We searched for the share of Ni replaced by Pd that brought the volume per atom of Ni3Pt2 (C2/m) to 13.67 Å³, to within 0.20 Å³, using EAM calculations in LAMMPS. Only a fixed set of settings was available for the simulations: 0, 33.3, 66.7 and 100 %.

The initial run was made at 66.7 % and gave 14.00 Å³. That was too high, and a single run could not show which way to go, so a second run followed at 100 %. It gave 14.67 Å³. Since the last step had gone the wrong way, a run at 33.3 %, on the opposite side, followed. It gave 13.18 Å³. Neither of the two neighbouring settings, 33.3 % and 66.7 %, gave a result within the tolerance, even though 13.67 Å³ lay between their values. The best of them was 66.7 %, with 14.00 Å³. A straight line between the two results met the target at roughly 53 %.